There are 11 films with (10-10) faces that contain sulfur to choose from. The aim is an ionisation energy of 6.77 eV, within 0.08 eV. Candidates are calculated one after the other with HSE06@PBE in GPAW. Each structure had first been relaxed with a different method, r2SCAN. Each candidate's band gap is available from earlier calculations. These values appear in the table that follows.

```
candidate         crystal structure    film  band gap (eV)
MgCd5SeS5(10-10)               P31m   6.2 Å          3.051
Cd2SeS(10-10)                P6_3mc   3.7 Å          2.501
KBiS2(10-10)                   R-3m   7.2 Å          1.054
BeS(10-10)                 wurtzite   8.9 Å          4.615
CdS(10-10)                NiAs type  13.2 Å          1.272
ZnS(10-10)                   P6_3mc   7.7 Å          2.064
ZnPbSeS(10-10)               P6_3mc   6.8 Å          2.726
Mg2SnS3(10-10)                P-3m1  13.1 Å          1.657
Mg3Se2S(10-10)                P-3m1   9.8 Å          1.618
MgS(10-10)                 wurtzite   3.5 Å          4.652
CdPbSeS(10-10)               P6_3mc  10.7 Å          2.129
```

We draw on earlier results for films with (10-10) faces that contain sulfur. In these, a larger band gap usually comes with a higher ionisation energy. The search is guided accordingly.

We begin with Cd2SeS(10-10). The result is 6.22 eV. The result lies below the target. We therefore turn to a crystal with a larger band gap: MgCd5SeS5(10-10), at 3.051 eV. Its value is 6.73 eV. This crystal meets the requirement, and the search ends.